Searching films with (001) faces for a target electron affinity

The task is to find, among 13 films with (001) faces, a crystal with an electron affinity of 3.75 eV, to within 0.09 eV, calculating one candidate at a time with PBE in GPAW 26.7.0.

Each candidate's band gap is already known from earlier calculations, and the table below lists them:

| candidate | crystal structure | film | band gap (eV) |
|---|---|---|---|
| Ge(001) | diamond | 8.6 Å, H-capped | 1.1 |
| HfO2(001) | I4_1/amd | 5.3 Å | 3.8 |
| Ca3Sn2Br10(001) | – | 11 Å, Sn at the surface | 2.9 |
| NaBiSe2(001) | Fd-3m | 15.1 Å | 1.4 |
| BaWO4(001) | I4_1/a | 9.7 Å | 4.5 |
| Zr2Hf3O10(001) | – | 8 Å, Zr at the surface | 2.9 |
| CsAlBr4(001) | Pnma | 15.4 Å | 4.1 |
| KI(001) | rock salt | 7.2 Å | 3.9 |
| CaSnO3(001) | Pnma | 8.4 Å | 1.3 |
| KNaTe(001) | Pnma | 14.1 Å | 1.8 |
| BaZrS3(001) | Pnma | 3.5 Å | 0.7 |
| TlI(001) | rock salt | 10.7 Å | 2.5 |
| BiSeCl(001) | Pnma | 7.8 Å | 1.8 |

So, going by earlier results for films with (001) faces, a larger band gap mostly means a smaller electron affinity, and that is how the candidate is chosen.

We start with Zr2Hf3O10(001), and its electron affinity comes out as 2.11 eV. Since that is too low, BaZrS3(001), with a smaller band gap of 0.7 eV, is next. Result: 4.10 eV. A straight line through the last two results puts the target at a band gap of about 1.1 eV. Among the candidates left, Ge(001) comes nearest with 1.1 eV, and it gives 3.78 eV. This is the one we wanted, and the search ends after three runs.